The question is which of 9 crystals of space group P-6m2 has a maximum zone-centre phonon frequency without LO shift of 345.7 cm⁻¹, to within 20.0 cm⁻¹. To answer it, we calculate the maximum zone-centre phonon frequency without LO shift candidate by candidate, using PET-OMat-S in UPET.

Here is the mean nearest-neighbour distance for each candidate, as found in earlier calculations:

| candidate | mean nearest-neighbour distance (Å) |
|---|---|
| Li6BiN | 2.26 |
| AgAu4Sb | 2.80 |
| TiTa8AlC6 | 2.29 |
| Cr4MoN5 | 2.05 |
| ZrVCo6Ge5 | 2.47 |
| FeNi9 | 2.48 |
| LaLuO3 | 2.30 |
| La2CdP2Te | 2.74 |
| NiRu2Mo | 2.62 |

For crystals of space group P-6m2, a larger mean nearest-neighbour distance mostly goes with a lower maximum zone-centre phonon frequency without LO shift, as earlier results show. That helps us decide which candidate to try.

Our first candidate, Cr4MoN5, gives 642.0 cm⁻¹.

To bring the value down, we go to a crystal with a larger mean nearest-neighbour distance: ZrVCo6Ge5, at 2.47 Å. This gives 354.7 cm⁻¹.

That is the crystal we wanted. The search ends here.